Calculations with PBE in VASP serve to establish the thickness of a film with (100) faces at which NiPdSi2 (Pmn2_1) attains a mean nearest-neighbour distance of 2.3034 Å, within 0.0007 Å. The available runs are restricted to the settings 5.1, 6.8, 8.5 and 10.2 Å.

Starting at 5.1 Å, the calculation returns 2.3019 Å. Because the initial run was made at the extreme setting and its value was too low, the search could continue in one direction only. At 8.5 Å the value is 2.3161 Å. Because the target falls between the results for 5.1 Å and 8.5 Å, the calculation is repeated at 6.8 Å, between them, giving 2.3036 Å. This lies within the tolerance, and the search is complete after three runs.